Target: a volume per atom of 9.52 Å³ for MgO (rock salt), give or take 0.01 Å³. The setting to find is the strain along [111] under uniaxial stress. Calculations are done with PBEsol in Quantum ESPRESSO. The available settings are 0, +0.75, +1.5 and +2.25 %. There are no runs at any other setting.

At +1.5 %, the result is 9.47 Å³. Current value: too low. The physics says that stretching a crystal usually gives it more volume, so the next setting is +2.25 %, and it yields 9.52 Å³. That meets the target of 9.52 Å³ within the tolerance, which ends the search.